# How the biaxial strain in the (110) plane controls the band gap of BAsO4 (I-4)

For BAsO4 (I-4), the band gap depends on the biaxial strain in the (110) plane. The aim is a band gap of 4.883 eV, within 0.007 eV. We calculate it with LDA in CP2K 2026.2. Runs are possible at 0, +1, +2 and +3 %, and at no other setting.

The search starts at 0 %, which gives 4.922 eV. The value from the first run is too high. That run used the outermost setting, so nothing lies further in that direction. We therefore turn to +2 %, and obtain 4.844 eV.

A linear estimate from the last two results points to about +1.0 %. We take the closest setting, +1 %, and obtain 4.888 eV. This is within the tolerance. No further run is needed.